What biaxial strain in the (001) plane brings the minimum direct gap of SrTaNO2 (I4/mcm) to 0.63 eV, within 0.03 eV? This was settled by calculations with PBEsol, using SIESTA 5.4.2. Only -2.4, -1.2, 0, +1.2 and +2.4 % are available as settings for these runs.

A first run was made at 0 % and gave 0.77 eV. Too high a value was obtained, and one run does not show which way to go. A second run at +1.2 % gave 0.63 eV. This agrees with the target of 0.63 eV within the tolerance. In total, two runs were made.